Screening crystals of space group Cmmm that contain sulfur for a target Debye temperature

The aim is to find, among 10 crystals of space group Cmmm that contain sulfur, a crystal whose Debye temperature is within 7.0 K of 194.5 K. Each candidate is calculated in turn with PET-OMAD-S in UPET 0.3.1. The known mean atomic mass of the candidates is as follows:

```
candidate	mean atomic mass (u)
NaBiS2	74
W2MoS9	63
W2MoS8O	61
Mg2Cd2SeS3	56
Ta3WS8	82
TiMoS4	45
Pb3SeS2	127
Mg2SnPbS4	63
W2MoS3O6	55
W2MoS6O3	59
```

Earlier results for crystals of space group Cmmm that contain sulfur show that those with a higher mean atomic mass mostly have a lower Debye temperature, which guides the choice. For the first candidate, TiMoS4, the Debye temperature is 387.6 K. This is too high, so a crystal with a higher mean atomic mass follows: Ta3WS8 (82 u), which gives 288.8 K. A higher mean atomic mass should lower the result, so Pb3SeS2 (127 u) is calculated next, giving 194.2 K. This result is within tolerance of the target, so this is the crystal sought.